Here the task was to find, among 14 crystals that contain germanium, a crystal with a maximum zone-centre phonon frequency without LO shift of 433.22 cm⁻¹ (tolerance 10.00 cm⁻¹). We worked through them one by one with rev-vdW-DF2 calculations in VASP 6.6.1.

From earlier calculations we already had the mean nearest-neighbour distance of each candidate, listed below.

| candidate | structure | mean nearest-neighbour distance (Å) |
|---|---|---|
| CdGeO2 | P4mm | 2.12 |
| GePbO2 | P4mm | 2.15 |
| GeBi2Sb2Te7 | P-3m1 | 3.06 |
| GeSnS2 | Pmc2_1 | 2.50 |
| GeSnS2 | P4mm | 2.62 |
| Ge7Pb | Amm2 | 2.54 |
| Al2Ge2O5 | P-3m1 | 2.07 |
| Ge4TeSe3 | P4mm | 2.65 |
| Ge3SnTeSe3 | Pm | 2.63 |
| La2GeBr2 | R-3m | 3.07 |
| AlGePS | P3m1 | 2.34 |
| CdGeSe | P3m1 | 2.80 |
| BaGe2 | CdI2 type | 2.85 |
| GeSnS2 | P4/nmm | 2.65 |

Earlier results for crystals that contain germanium showed that those with a larger mean nearest-neighbour distance mostly had a lower maximum zone-centre phonon frequency without LO shift. We used that to guide the choice.

First up was Ge7Pb. Its maximum zone-centre phonon frequency without LO shift was 257.55 cm⁻¹. With the result below the target, we chose GePbO2, which had a smaller mean nearest-neighbour distance at 2.15 Å, and got 428.80 cm⁻¹. That result met the target, and we were done after two runs.